We want a crystal with a transverse speed of sound of 1.976 km/s, to within 0.090 km/s, from a list of 11 crystals of three elements. The calculations, with MACE-MPA-0 in MACE, go one candidate at a time.

The mean atomic mass of every candidate is already known and is listed in the table below.

| candidate | mean atomic mass (u) |
|---|---|
| TiPdSi (P-62m) | 60.79 |
| AuRhSn2 (P-3m1) | 134.32 |
| AgAu2Sn3 (P-6m2) | 142.99 |
| Mn3Zn2Au (Cmmm) | 82.09 |
| TiVC (P3m1) | 36.94 |
| In6As5N (P31m) | 89.79 |
| Ge2SnO6 (C2) | 40.00 |
| Zr5Hf3N8 (P3m1) | 68.98 |
| Al2SnO5 (Cmcm) | 31.58 |
| Mg5HgO6 (Cmmm) | 34.84 |
| ZrHf3O8 (C222) | 62.89 |

Earlier results for crystals of three elements show that those with a higher mean atomic mass mostly have a lower transverse speed of sound. This trend guides the choice among the candidates.

The calculation for Mn3Zn2Au, the first candidate, gives 2.309 km/s. The last result lies above the target, which calls for a higher mean atomic mass. The candidate In6As5N, at 89.79 u, yields 2.059 km/s. The target of 1.976 km/s has now been reached closely enough, and this crystal ends the search after two runs.